Search over strain along [110] under uniaxial stress for a target volume per atom in BaSnF4 (P4/nmm)

The task for BaSnF4 (P4/nmm) is to find the strain along [110] under uniaxial stress that brings its volume per atom to 17.52 Å³, within 0.01 Å³, using PET-OMat-S+D3(BJ) calculations in UPET 0.3.1. We can run at 0, +1, +2 and +3 %, with nothing in between.

Run 1, at 0 %, comes out at 17.46 Å³.

Because stretching a crystal usually gives it more volume, a value that is too low means stepping toward +2 %. Result: 17.52 Å³.

That is within tolerance, so the search stops here.